You want to know what pressure brings the lattice parameter a of SnSe2 (CdI2 type) to 3.814 Å, give or take 0.002 Å. I find out with PBE+D3(BJ) in VASP. I can run the calculations at 0, 1, 2 and 4 GPa and at no other settings.

At 4 GPa, the first run comes out at 3.792 Å. So far the value comes out too low. I choose 1 GPa next because pressure usually shortens the lattice parameters, and it gives 3.827 Å. A straight line through the last two runs reaches the target at about 2.1 GPa. The nearest setting available is 2 GPa, and it gives 3.813 Å. This meets the target 3.814 Å within the tolerance, so no further runs are needed.